Among 11 crystals of three elements, we looked for a crystal with a minimum direct gap of 1.55 eV, within 0.20 eV. Each candidate was calculated separately with HISS+SOC in the unnamed code. The crystal structures had been relaxed beforehand with HSE06. The table below gives the mean atomic mass of every candidate, which was known beforehand.

```
candidate	structure	mean atomic mass (u)
Hf2CN4	P-3m1	61
BiVO4	I4_1/amd	54
GaAlSb2	I-42d	85
TaGaO4	P2/c	52
Bi2SeO6	Ccce	66
BaTiO3	Amm2	47
GaAlAs2	I-42d	62
Ba3Lu2O6	I4/mmm	78
BaNiF6	R-3m	39
InBiO3	R3c	74
CaSnO3	R-3	41
```

Previous results for crystals of three elements pointed to a smaller minimum direct gap in those with a higher mean atomic mass, and this served as the guide for the search.

The search began with TaGaO4. Its minimum direct gap was calculated as 6.26 eV. Because the last result was too high, GaAlSb2, with a higher mean atomic mass of 85 u, was calculated next and gave 1.62 eV. That result matched 1.55 eV within the tolerance, so the search stopped after two runs.